Which biaxial strain in the (010) plane gives MnAlIn (Fmmm) a volume per atom of 18.19 Å³, within 0.04 Å³? Calculations with PET-OMat-S, carried out in UPET 0.3.1, settle this. Runs can be carried out at -2.4, -1.6, -0.8 and 0 %, and at no other setting.

The initial run is made at 0 % and gives 18.42 Å³.
The value so far is too high. It is known that stretching a crystal usually gives it more volume. The next run therefore uses -1.6 %, which gives 17.94 Å³.
A linear estimate based on the two most recent runs gives about -0.77 %. The nearest setting available is -0.8 %, and the result there is 18.18 Å³.
This result is within the tolerance. No further run is needed.